### Uniaxial stress of Ti3VO8 (P-4m2) as a function of strain along [001] under uniaxial stress

The target is a uniaxial stress of 1.5 GPa for Ti3VO8 (P-4m2), with a tolerance of 0.3 GPa. The setting varied is strain along [001] under uniaxial stress, and each point is calculated with PBE in VASP. Only -3, -1.5, +1.5 and +3 % can be used as settings for the runs.

Starting from −3 % gives −3.3 GPa. The search moves to −1.5 %, because the value is too low and more stretching needs more tensile stress. The result there is −1.6 GPa. A straight line through the last two runs reaches the target at about +1.2 %. The nearest available setting is +1.5 %, which gives 1.5 GPa. That matches the target of 1.5 GPa within the tolerance, and the search stops here.